Which of 12 crystals of the CsCl type has a Fermi velocity of 3.715 ×10⁵ m/s, within 0.400 ×10⁵ m/s? The Fermi velocity is calculated with PBEsol in SIESTA 5.4.2, one candidate at a time. The table below gives the volume per atom of every candidate, taken from earlier calculations.

| candidate | volume per atom (Å³) |
|---|---|
| ZrPt | 18.135 |
| AgSn | 21.510 |
| FeRh | 13.117 |
| CoB | 7.434 |
| GeSb | 22.877 |
| YCu | 19.633 |
| LuAu | 20.692 |
| YAu | 21.996 |
| CoAg | 13.821 |
| YAg | 22.711 |
| NbMo | 16.402 |
| FePd | 13.566 |

Earlier results for crystals of the CsCl type show that those with a larger volume per atom mostly have a higher Fermi velocity. This guides the choice of candidates. First, FeRh is calculated, with a Fermi velocity of 3.037 ×10⁵ m/s. This is too low, so a crystal with a larger volume per atom is taken next: CoAg, with 13.821 Å³. It gives 3.205 ×10⁵ m/s. A candidate with a larger volume per atom should bring the value up. The next one is NbMo, whose volume per atom is 16.402 Å³, and it gives 8.694 ×10⁵ m/s. Taken together, the results so far and the rule that guided the search place the wanted crystal at a volume per atom between 13.821 Å³ and 16.402 Å³. None of the untried candidates falls in that range, so the search ends without a match. The closest result was that of CoAg, at 3.205 ×10⁵ m/s.